Out of 8 crystals that contain calcium, we want one whose band gap comes to 2.323 eV, with a tolerance of 0.100 eV. The band gap is computed with PBE in VASP 6.6.1, one candidate after another.

We start from the mean nearest-neighbour distance of each candidate, which earlier calculations provide. The table shows the values.

```
candidate,mean nearest-neighbour distance (Å)
K2CaC2O6 (R-3m),1.680
BaCaHfTiO6 (F-43m),2.167
CaOsS3 (I4/mcm),2.499
CaSn3S4 (Pm-3m),2.905
CaZrIn3Sn3 (P4mm),3.212
CaSc2NbO6 (R32),2.000
BaCaAl8 (Cmmm),2.810
Ca4As2O (I4/mmm),2.585
```

We can use a trend from earlier results here. For crystals that contain calcium, those with a larger mean nearest-neighbour distance mostly have a smaller band gap.

The search begins with CaZrIn3Sn3. Its band gap is 0.000 eV.

To bring the result up, we choose CaOsS3, whose mean nearest-neighbour distance of 2.499 Å is smaller. Its result is 0.000 eV.

That is too low, so we move to a crystal with a smaller mean nearest-neighbour distance: K2CaC2O6, at 1.680 Å. It gives 4.352 eV.

A linear estimate from the last two results points to a mean nearest-neighbour distance of roughly 2.062 Å. The closest candidate left is CaSc2NbO6, at 2.000 Å, which gives 0.000 eV.

After four runs, the search ends without a match. Going by the results so far and the rule we used to choose candidates, the crystal we want should have a mean nearest-neighbour distance between 1.680 Å and 2.000 Å, but none of the untried candidates falls in that range. The closest result was the one for K2CaC2O6, at 4.352 eV.